# A search among crystals of three elements for a chosen minimum direct gap

My question here is which of 11 crystals of three elements reaches a minimum direct gap of 1.89 eV, with a tolerance of 0.08 eV. I answered it by calculating candidates one after another with HSE06@PBE in GPAW. The geometries come from an earlier relaxation with rev-vdW-DF2. To guide the search, I use the mean atomic mass, which is known for all candidates and given below.

| candidate | structure | mean atomic mass (u) |
|---|---|---|
| ZrGeTe4 | Cmc2_1 | 112.4 |
| CdHgS2 | P-6m2 | 94.3 |
| Zn3CS | R32 | 48.0 |
| BiSeCl | P6_3mc | 107.8 |
| Mg3GeO4 | Cm | 26.2 |
| InBiS2 | P3m1 | 97.0 |
| SnPbO2 | Pma2 | 89.5 |
| SnPbO2 | P4mm | 89.5 |
| BSbN2 | Amm2 | 40.1 |
| Al2NCl | Pmn2_1 | 25.9 |
| Pb2TeSe | P4/nmm | 155.2 |

My choice is guided by earlier results for crystals of three elements, in which those with a higher mean atomic mass mostly show a smaller minimum direct gap.

A first calculation, for InBiS2, gives 2.21 eV. Too high. The next choice is therefore ZrGeTe4, with a higher mean atomic mass of 112.4 u. Its result is 0.68 eV. This is too low, so I turned to a crystal with a lower mean atomic mass: BiSeCl, whose mean atomic mass is 107.8 u. It gives 1.85 eV. This crystal is the one sought, and three runs were enough to find it.